At which share of Se replaced by S does the Young's modulus of ZnSe (zinc blende) come to 90.03 GPa, within 0.70 GPa? This is determined by calculations with PBEsol in VASP 6.6.1. Calculations are restricted to the settings 0, 25, 50, 75 and 100 %.

Starting at 75 %, the result is 86.96 GPa. Since the value is too low and one run does not show the trend, the next run is at 50 %. Result: 82.40 GPa. A straight line through the two latest points meets the target near 92 %, so 100 % is chosen. Result: 90.41 GPa. That meets the target of 90.03 GPa within the set tolerance, so no further runs are needed.